Question: which of the 11 crystals of three elements has a minimum direct gap of 3.8 eV, within 0.1 eV? I calculate the minimum direct gap with HSEsol in VASP 6.6.1, one candidate at a time. Structure relaxation was done earlier, with PBE.

The candidates with their known mean atomic mass:

```
candidate,mean atomic mass (u)
BaTiO3 (cubic perovskite),46.6
TiSiO4 (F-43m),23.3
Si2GeC3 (P6_3mc),27.5
HfPbO3 (cubic perovskite),86.7
K2SeBr6 (Fm-3m),70.7
ZrSi3O8 (C2/m),25.3
BSbO4 (P6_422),32.8
LaAlO3 (I4/mcm),42.8
Ga2AsP (R3m),61.3
K2BaSi4 (Ima2),46.8
MgV2O6 (C2/m),24.7
```

My choice follows earlier results for crystals of three elements, in which a higher mean atomic mass mostly came with a smaller minimum direct gap.

1. I begin with K2BaSi4 and get 1.8 eV.
2. That is below the target. I move to a lower mean atomic mass and take TiSiO4 (23.3 u), which gives 5.9 eV.
3. A straight line through the last two results puts the target at a mean atomic mass of about 35.3 u. Of the candidates left, BSbO4 is nearest (32.8 u), and it gives 3.9 eV.

This is the crystal sought. Search finished after three runs.